### Crystals that contain magnesium: selection by density of states near the Fermi level

Among 11 crystals that contain magnesium, one is sought whose density of states near the Fermi level lies within 0.040 states/eV per atom of 1.077 states/eV per atom. The density of states near the Fermi level is obtained candidate by candidate from SCAN calculations in GPAW. For each candidate, the mean nearest-neighbour distance has already been calculated. The values are as follows.

```
candidate     structure  mean nearest-neighbour distance (Å)
MgAg          CsCl type                               2.8419
MgSc          CsCl type                               3.1113
LaMg          CsCl type                               3.4377
Mg2Pt      antifluorite                               2.6798
MgAl          CsCl type                               2.9307
YMg2AsC            P4mm                               2.3266
LiMgSn     half-Heusler                               2.7608
MgCuSn     half-Heusler                               2.6609
MgPd          CsCl type                               2.7161
MgAu          CsCl type                               2.8092
YMg2SbC          P4/mmm                               2.4505
```

Among crystals that contain magnesium, a larger mean nearest-neighbour distance has mostly gone with a higher density of states near the Fermi level in earlier results, and the choice is guided by this.

Starting with YMg2SbC, one obtains 0.098 states/eV per atom. The value lies below the target, so MgSc, whose mean nearest-neighbour distance of 3.1113 Å is larger, is calculated next, giving 1.087 states/eV per atom. This crystal meets the target within the tolerance and is the one sought, found after two runs.